Which of 9 crystals of three elements has an effective hole mass of 0.89 mₑ, within 0.05 mₑ? The effective hole mass is calculated with PBE in Quantum ESPRESSO, one candidate at a time. From earlier calculations, the band gap is known for each candidate. The values are:

```
candidate,band gap (eV)
LaHO (Fddd),2.25
ZnCd4Te5 (Imm2),0.61
ZrPtGe (half-Heusler),1.19
MgZnBr4 (Cmmm),2.14
SrMg2Bi2 (P-3m1),0.41
Al3AsN2 (Cmc2_1),1.91
Sr3Hf2O7 (I4/mmm),3.73
Zr3Si5C8 (P3m1),0.82
Ti5SiN8 (I-4),1.14
```

Previous results on crystals of three elements indicate that the effective hole mass is mostly larger when the band gap is larger. This trend directs the search.

For LaHO, the first candidate, the effective hole mass is 1.16 mₑ. This is too high, so the next candidate has a smaller band gap: Al3AsN2, with 1.91 eV. It gives 0.89 mₑ. With this result inside the tolerance, the crystal is identified and the search is complete after two runs.